Determination of the pressure at which ScB2 (P6/mmm) attains a given mean nearest-neighbour distance

The mean nearest-neighbour distance of ScB2 (P6/mmm) is to be brought to 2.0260 Å, with a tolerance of 0.0030 Å, by varying the pressure. All values are obtained from r2SCAN calculations in VASP 6.6.1. The settings at which a calculation may be performed are restricted to 0, 5, 10, 15 and 20 GPa.

First, the calculation is carried out at 5 GPa. The result is 2.0397 Å. It is known that pressure usually brings the atoms closer together. With the current value too high, the setting is therefore moved to 15 GPa, and 2.0116 Å is obtained. Drawing a straight line through the two most recent results places the target at about 9.9 GPa. The calculation is carried out at 10 GPa, the setting closest to this, giving 2.0251 Å. This value is accepted, as it lies within the tolerance of the target.